Which of 13 crystals of space group P4/mmm has a Fermi velocity of 2.696 ×10⁵ m/s, within 0.300 ×10⁵ m/s? Candidates are calculated one after another with LDA in SIESTA. Structures relaxed beforehand with PBE were used.

The following table gives the mean atomic mass of each candidate, known in advance.

| candidate | mean atomic mass (u) |
|---|---|
| ZnPt | 130 |
| Al2CoNi | 43 |
| AlPt | 111 |
| TiNbRu2 | 86 |
| InSn | 117 |
| Fe2CoNi | 57 |
| Fe2PdPt | 103 |
| InAg | 111 |
| Ti2AlAg | 58 |
| FeNiPt2 | 126 |
| FePt | 125 |
| FePd | 81 |
| Ti2AlGa | 48 |

In choosing among the candidates, use is made of the observation that, for crystals of space group P4/mmm, a higher mean atomic mass mostly goes with a higher Fermi velocity. First, FeNiPt2 is calculated. Its Fermi velocity is 3.231 ×10⁵ m/s. The result is too high. FePt, whose mean atomic mass is lower at 125 u, follows and gives 4.896 ×10⁵ m/s. FePt does not follow the rule of thumb, as its result moved away from the target. The mean atomic mass thus does not account for everything, and the search is continued. Since the value is too high, Fe2PdPt is calculated next for its lower mean atomic mass of 103 u. The result is 4.525 ×10⁵ m/s. Since the value is too high, TiNbRu2 is calculated next for its lower mean atomic mass of 86 u. The result is 3.373 ×10⁵ m/s. The linear estimate based on the last two results is a mean atomic mass of 76 u. FePd, with 81 u, is the closest candidate left, and 4.476 ×10⁵ m/s is obtained. The result for FePd moved away from the target, against the rule of thumb, so the mean atomic mass is not all that counts. The search is continued. Since the value is too high, Ti2AlAg is calculated next for its lower mean atomic mass of 58 u. The result is 2.720 ×10⁵ m/s. With six runs made in total, this crystal is identified as the one sought.